KY2AgO4 (C2/m): matching a target volume per atom by adjusting the biaxial strain in the (010) plane

Using UPET 0.3.1 with PET-MAD-S 1.6, we search for the biaxial strain in the (010) plane at which KY2AgO4 (C2/m) has a volume per atom of 14.96 Å³, to within 0.03 Å³. Runs can be done at -2.4, -1.6, -0.8 and 0 %, but not at any setting in between or beyond.

The search begins at -1.6 %, with a result of 14.81 Å³.

Physics helps here: stretching a crystal usually gives it more volume. As the current value is too low, we move to -0.8 %. The result is 14.97 Å³.

That falls close enough to 14.96 Å³, and the search is done.